Finding the strain along [001] under uniaxial stress at which Si5Ge3Sn2 (Cm) reaches a target mean nearest-neighbour distance

The aim is to find the strain along [001] under uniaxial stress at which the mean nearest-neighbour distance of Si5Ge3Sn2 (Cm) equals 2.4506 Å to within 0.0008 Å. I use GFN1-xTB calculations carried out with tblite. I could only run calculations at -1.5, -0.75, 0, +0.75 and +1.5 %, so the answer is restricted to these settings.

My first run, at 0 %, gives 2.4543 Å. At this point my result was too high. It is known that stretching a crystal usually moves its atoms apart, so the next setting I chose was -0.75 %, and it yielded 2.4505 Å. This is close enough to 2.4506 Å to meet the tolerance, and I stopped there.